## Finding the biaxial strain in the (100) plane that gives Nb3Al7Ru2 (Fmmm) the wanted density

For Nb3Al7Ru2 (Fmmm), the task is to tune the biaxial strain in the (100) plane until the density is 6.140 g/cm³ to within 0.006 g/cm³. The calculations were done with PBEsol in VASP. Keep in mind that runs are only possible at -1.5, -1, -0.5 and 0 %, so the answer has to be one of those settings.

I started at 0 % and got 6.061 g/cm³. The value so far is too low. Since stretching a crystal usually lowers its density, the next setting to try is -0.5 %, which gave 6.101 g/cm³. From the last two runs, a linear estimate gives about -0.99 %. The next run is at -1 %, the closest setting available, and it gives 6.139 g/cm³. Good enough, as it's inside the tolerance, and the search ends there.